The question for this part of the work was at what biaxial strain in its plane the mean nearest-neighbour distance of SnSe (single layer) comes to 2.6798 Å, within 0.0007 Å. We answered it with PBEsol calculations in GPAW. Our runs are restricted to -2, -1, 0, +1 and +2 %, which means any answer must come from among these points.

Our starting point was -1 %, where the calculation gave 2.6898 Å. The result lay too high. To learn which way to move, we ran a second calculation at +1 %, giving 2.6815 Å. The value moved toward the target but did not reach it, so we pushed on to +2 % and obtained 2.6797 Å. Since this is within the tolerance, the search was complete.